# Searching crystals of two elements for a wanted formation energy

Here we ask which of 9 crystals of two elements comes within 0.070 eV/atom of a formation energy of -1.173 eV/atom. Calculations with revPBE+D3(BJ) in SIESTA are run for one candidate after another. Earlier calculations give us a starting point: the volume per atom of each candidate, shown in the table below.

| candidate | structure | volume per atom (Å³) |
|---|---|---|
| Ga2O3 | C2/m | 10.88 |
| Mg3Bi2 | P-3m1 | 27.10 |
| In2O3 | R-3c | 13.29 |
| CdSe | zinc blende | 28.86 |
| CdTe | zinc blende | 34.64 |
| Sn3N4 | P6_3/m | 17.15 |
| CdS | zinc blende | 25.17 |
| Ge3N4 | I-43d | 11.46 |
| Al2O3 | R-3c | 8.52 |

Earlier results for crystals of two elements show that those with a larger volume per atom mostly have a higher formation energy as well. We use this to guide the choice among the candidates.

We begin with Ga2O3, which gives -1.837 eV/atom. That is too low, so next we take a crystal with a larger volume per atom: Sn3N4, whose volume per atom is 17.15 Å³. It gives 0.242 eV/atom. Joining the last two results with a straight line points to a volume per atom of about 12.88 Å³. Among the remaining crystals, In2O3 is closest with 13.29 Å³. It yields -1.575 eV/atom. After three runs, we have to stop here. The results and the search rule point to a volume per atom somewhere from 13.29 Å³ to 17.15 Å³, and no candidate we have not yet tried lies in that window. The nearest we came was In2O3's value of -1.575 eV/atom.